Which of 10 crystals that contain caesium has a longitudinal speed of sound of 2.54 km/s, within 0.20 km/s? We calculate the longitudinal speed of sound for one candidate at a time, with PBEsol in VASP 6.6.1. The table below lists the mean nearest-neighbour distance of every candidate, taken from earlier calculations.

| candidate | mean nearest-neighbour distance (Å) |
|---|---|
| CsKCdSe2 (P-4m2) | 3.00 |
| Cs2NbSbO6 (Fm-3m) | 2.21 |
| Cs2S3 (Cmc2_1) | 2.60 |
| CsKBi2O6 (Fm-3m) | 2.32 |
| CsNaNb2O6 (P4/mmm) | 2.17 |
| CsI (CsCl type) | 3.91 |
| Cs3NaI4 (Pm-3m) | 3.73 |
| Cs2TeBrCl5 (I4mm) | 2.82 |
| Cs2PtS2 (Immm) | 2.81 |
| Cs3BrCl2 (Immm) | 3.46 |

Earlier results for crystals that contain caesium show that those with a larger mean nearest-neighbour distance mostly have a lower longitudinal speed of sound. We use this to guide the choice.

The first candidate is Cs3NaI4, with a longitudinal speed of sound of 2.15 km/s. Too low. We pick a crystal with a smaller mean nearest-neighbour distance, Cs3BrCl2 (3.46 Å), and get 2.51 km/s. So this is the crystal we wanted, found after two runs.